Our question is simple to state: what thickness of a film with (100) faces brings the electron affinity of SnO2 (rutile) to 6.844 eV, to within 0.020 eV? Calculations with PBE+D3 in CP2K will tell us. Runs are available at 4.8, 7.2, 9.5 and 11.9 Å and at no other settings.

We start at 9.5 Å and get 7.008 eV. That is too high. With one run we cannot yet tell which way to go, so we try 11.9 Å next and get 7.104 eV.

Wrong way. The next run goes to the other side, at 7.2 Å, and yields 6.852 eV. This result is close enough to the target, so the search stops after three runs.